This search looks for the strain along [0001] under uniaxial stress at which Co3IrSi4 (R3) reaches a maximum zone-centre phonon frequency without LO shift of 413.10 cm⁻¹, within 1.00 cm⁻¹. I ran the calculations with PBE in VASP. My runs are restricted to a fixed set of settings, namely -1, 0, +1 and +2 %.

I began with a run at 0 %, which gave 420.89 cm⁻¹. The value is above the target. To find the direction, I tried +2 %, which gave 407.91 cm⁻¹. From a straight line through the last two runs I expected the target near +1.2 %. The run at +1 %, the nearest setting, gave 413.26 cm⁻¹. The result lies within the tolerance of the target, so no further runs are needed.

The table below lists all runs described above in the order in which I made them.

<table>
<tr><th>strain (%)</th><th>max. phonon at Γ, no LO shift (cm⁻¹)</th></tr>
<tr><td>0</td><td>420.89</td></tr>
<tr><td>2</td><td>407.91</td></tr>
<tr><td>1</td><td>413.26</td></tr>
</table>